We look for the biaxial strain in the plane normal to [001] that brings the width of the top valence band of GeO2 (rutile) to 1.86 eV (tolerance 0.01 eV), using PBEsol in the unnamed code. Runs are possible only at -1.97, 0, +1.46 and +4.62 %.

The first try uses 0 % and yields 1.90 eV. The value is too high. To learn which way it moves, we run at +4.62 % as well and obtain 1.73 eV. A straight line through the last two results puts the target at roughly +1.1 %. At +1.46 %, the nearest setting available, the value is 1.85 eV. This meets the target of 1.86 eV within the tolerance, and the search stops.